A series of PBE calculations in VASP was undertaken to establish the biaxial strain in the (100) plane at which the band gap of Al2Ga3InP6 (Cm) lies within 0.02 eV of 1.21 eV. It should be noted that results can be obtained only at 0, +0.8, +1.6 and +2.4 %.

The initial run was made at +2.4 % and produced 1.07 eV.

The starting setting was the most extreme one available. Its value fell short of the target. Settings on the far side do not exist, so the search moved the other way. With +0.8 %, the value is 1.35 eV.

A straight line through the last two runs reaches the target at about +1.60 %. The nearest available setting is +1.6 %, which gave 1.21 eV.

This lies within the tolerance of the target, and the search is concluded after three runs.